**Picking from crystals of space group Pm-3m by shear modulus**

Search among 15 crystals of space group Pm-3m for a shear modulus of 51.20 GPa, tolerance 4.00 GPa. Each candidate run separately with PET-OMat-S in UPET 0.3.1.

The table lists the mean nearest-neighbour distance for each candidate. These values come from earlier calculations.

```
candidate    mean nearest-neighbour distance (Å)
Mg3InC                                     2.436
Mg3H3N                                     2.110
ZnCo3N                                     2.027
Al8Pt3Ru5                                  2.583
La3InB                                     2.886
NiRu3Si8                                   2.398
Ni3AgC                                     2.070
Fe4C                                       2.037
Na4Li8Hg3Pb                                2.995
Sc4Se3S                                    2.711
SiBi7                                      3.218
Sn3PbSe4                                   3.051
Zr3NbC4                                    2.326
La3AlC                                     2.815
Bi                                         3.279
```

Earlier results on crystals of space group Pm-3m: as the mean nearest-neighbour distance rises, the shear modulus mostly falls. A larger mean nearest-neighbour distance usually means a lower shear modulus. This guides which candidate to try.

First calculation, Mg3H3N: 66.32 GPa.

Too high. Next comes NiRu3Si8, whose mean nearest-neighbour distance is larger at 2.398 Å. Its result is 50.69 GPa.

This is the crystal we were looking for. The search ends.